# Screening crystals that contain magnesium for a target band gap

Sought is the one among 13 crystals that contain magnesium whose band gap equals 3.31 eV within 0.10 eV. Each candidate is calculated in turn with LDA using GPAW. Known values of formation energy, from earlier calculations, are collected in the table below for all candidates.

```
candidate           formation energy (eV/atom)
Mg4Au3Rh (Im-3m)                        -0.609
Mg2Cu3Ag (R-3m)                         -0.121
MgAg4Pt4Pb3 (Pmm2)                      -0.061
MgCd2Te2S (I-4m2)                       -0.599
BaMg2As2 (P-3m1)                        -0.975
Mg4SiGe3N8 (P1)                         -1.011
Mg2Al5 (C2/m)                            0.017
BaMgFeH6 (F-43m)                        -0.436
Mg2PCl (P-6m2)                          -1.036
Mg3PbSe4 (P-43m)                        -0.942
MgPb3Se4 (Pm-3m)                        -0.636
Ba2Mg4Bi3As (Cm)                        -0.734
MgGeO3 (R-3)                            -2.505
```

Guiding the choice is a trend seen in earlier results for crystals that contain magnesium: a higher formation energy mostly goes with a smaller band gap.

A first calculation, for BaMgFeH6, yields a band gap of 1.33 eV. This is too low, so a crystal with a lower formation energy comes next: Mg4SiGe3N8, whose formation energy is -1.011 eV/atom. It gives 3.38 eV. With this crystal found, the search is complete after two runs.